The goal is an electron affinity of 1.45 eV, within 0.09 eV. The candidates are 15 films that contain magnesium. We calculate them one after the other with HSE06@PBE, using GPAW 26.7.0. The crystal structures were relaxed beforehand with another method, PBEsol.

For each candidate, the band gap is known from earlier work. Here are the values.

\begin{tabular}{lrrr}
\hline
candidate & crystal structure & film & band gap (eV) \\
\hline
MgZn3O4(11-20) & P3m1 & 4.9 Å & 3.7 \\
MgCdTe2(110) & I-42d & 4.6 Å & 3.1 \\
MgO2(11-20) & R-3m & 4.8 Å & 3.7 \\
Mg3Te2S(11-20) & P3m1 & 8.7 Å & 3.2 \\
MgZn2CdS4(11-20) & P3m1 & 5.9 Å & 3.6 \\
MgZn3Se2S2(11-20) & P3m1 & 7.8 Å & 3.5 \\
MgGeN2(11-20) & R-3m & 8.9 Å & 1.8 \\
MgZnCd2S4(11-20) & P3m1 & 8.0 Å & 3.3 \\
MgPbSeS(11-20) & R3m & 8.0 Å & 2.4 \\
MgZr2O5(001) & Cmcm & 15.6 Å & 5.3 \\
Mg2OsH6(111) & Fm-3m & 7.6 Å & 4.5 \\
Mg3Zn2O5(110) & – & 7 Å, Zn at the surface & 2.6 \\
MgZnHgTe3(11-20) & P3m1 & 6.7 Å & 2.3 \\
Mg2AsI(11-20) & P3m1 & 4.1 Å & 2.1 \\
Mg2P2O7(110) & C2/m & 15.0 Å & 6.8 \\
\hline
\end{tabular}

Earlier results for films that contain magnesium show a pattern. Those with a larger band gap mostly have a smaller electron affinity. This guides our choice.

We start with Mg3Te2S(11-20). Its electron affinity comes out as 3.06 eV. The value is above the target. So the next crystal should have a larger band gap. MgZr2O5(001) has 5.3 eV, and it gives 1.28 eV. We draw a straight line through the last two results. It points to a band gap of about 5.1 eV. The closest remaining crystal is Mg2OsH6(111) (4.5 eV). Its result is 1.48 eV. This value is close enough to 1.45 eV. We have found our crystal.